Calculations with SevenNet-l3i5 in SevenNet serve to establish the biaxial strain in the (110) plane at which Ta2Cd2O7 (Fd-3m) attains a volume per atom of 13.734 Å³, within 0.040 Å³. The available runs are restricted to the settings 0, +1.5, +3 and +4.5 %.

The initial run is made at +1.5 % and gives 13.468 Å³. As the current value is too low and stretching a crystal usually gives it more volume, the search moves to +4.5 %. The result there is 13.989 Å³. Drawing a straight line through the two most recent results gives about +3.0 % for the target. The run at +3 %, the nearest available setting, gives 13.723 Å³. At +3 % the result is 13.723 Å³, which meets the target of 13.734 Å³. The search took three runs.